**Finding the biaxial strain in the (110) plane at which Zr2CuSe4 (spinel) reaches a target mean nearest-neighbour distance**

The mean nearest-neighbour distance of Zr2CuSe4 (spinel) depends on the biaxial strain in the (110) plane. Using GFN1-xTB in tblite 0.8.0, we search for the setting that brings it to 2.542 Å, within 0.001 Å. The setup permits calculations at -0.5, 0, +0.5 and +1 %, and no other values can be chosen.

The run at 0 % serves as a starting point and gives 2.540 Å. It is known that stretching a crystal usually moves its atoms apart. With the present value too low, the search therefore continues with +1 %, and the result is 2.549 Å.

Since the results at 0 % and +1 % enclose the target, +0.5 % is chosen next. The value there is 2.545 Å. The results for the neighbouring settings 0 % and +0.5 % enclose the target of 2.542 Å, but both miss the tolerance. Of the two, 0 % is closer, at 2.540 Å. A linear fit between them suggests that the target would be met at about +0.20 %.